This experiment searches 13 crystals that contain bismuth for a volume per atom of 35.2 Å³, with a tolerance of 0.8 Å³. The volume per atom of each candidate is obtained separately with PET-OMat-S in UPET.

Below is the known mean atomic mass of every candidate.

```
candidate           mean atomic mass (u)
Cs4NbBiI12 (R-3m)                 130.91
Sc2BiP (R-3m)                      82.47
LaPb2BiO6 (R-3)                    85.83
Al5BiP4 (I-4)                      46.78
TaBiO4 (P-4m2)                     75.65
SrCaHfBiO6 (F-43m)                 61.12
Li2HgBi (F-43m)                   105.86
Ba4Zn2Bi2AsP (Cm)                 120.39
SrBi2 (Cmcm)                      168.53
B3BiSbAs (P3m1)                    73.02
PdBi (NiAs type)                  157.70
BaNaHfBiO6 (F-43m)                 64.38
BeBi3PS4 (P-43m)                   88.35
```

The choice is guided by earlier results for crystals that contain bismuth: in most of them, a higher mean atomic mass is accompanied by a larger volume per atom.

The calculation of TaBiO4, as first candidate, yields 12.7 Å³. The result falls short of the target. The next candidate therefore has a higher mean atomic mass: PdBi (157.70 u), which gives 23.3 Å³. This is too low, so a crystal with a higher mean atomic mass is taken next: SrBi2, with 168.53 u. It gives 34.6 Å³. This crystal meets the target of 35.2 Å³, which concludes the search after three runs.